## Dependence of the lattice parameter a of Ti3WSi4 (Pm) on the pressure and choice of a working point

For Ti3WSi4 (Pm), the pressure is to be found at which the lattice parameter a comes to 4.9281 Å ± 0.0030 Å. Each setting is calculated with MACE-MPA-0 in MACE 0.3.16. Within this protocol, a run can be made at each of 0, 2.5, 5 and 7.5 GPa, and at no setting outside this list.

The first run, at 7.5 GPa, gives 4.8737 Å. So far the result is too low. It is known that pressure usually shortens the lattice parameters. The search therefore continues with 2.5 GPa, and the calculation returns 4.9072 Å. A linear estimate from the last two points puts the target near -0.6 GPa, so the run is made at 0 GPa, the closest setting available, and gives 4.9265 Å. The deviation from the target is now within the tolerance. The search therefore ends after three runs.